This search looks for the share of Li replaced by Ca at which the mean nearest-neighbour distance of LiAg (CsCl type) comes to 3.1718 Å, within 0.0200 Å. Each run uses r2SCAN in the unnamed plane-wave code. Only the values 0, 33.3, 66.7 and 100 % can be sampled in the calculations.

The first run, at 0 %, gives 2.7227 Å.

Run one used the outermost setting, and the value came out too low. The remaining settings are all on one side. The search moved to 33.3 %. This run gave 2.7450 Å.

Not far enough yet. Continuing in the same direction, the run at 66.7 % gives 3.0419 Å.

The direction was right, but the step was too small. A run further on, at 100 %, gives 3.1848 Å.

This is within the tolerance of the target. The search ends here.

Interpolation between the runs gives about 97.0 % for a value of exactly 3.1718 Å.